# Finding the pressure that gives SiGeO4 (P2_1) the wanted lattice parameter c

This search concerns SiGeO4 (P2_1). We want the pressure at which its lattice parameter c is 6.68 Å, within 0.03 Å. All runs use PBEsol in VASP 6.6.1. You can run the calculation at 0, 3, 6 and 12 GPa, but at no other setting.

First we calculate at 0 GPa. This gives 7.04 Å. The value so far is too high. Since pressure usually shortens the lattice parameters, we move to 6 GPa. It gives 6.52 Å. A straight line through the last two runs reaches the target at about 4.2 GPa. The nearest available setting is 3 GPa. It gives 6.69 Å. This is within the tolerance, so the search ends.

The table below lists all runs in the order in which they were made.

| pressure (GPa) | c (Å) |
|---|---|
| 0 | 7.04 |
| 6 | 6.52 |
| 3 | 6.69 |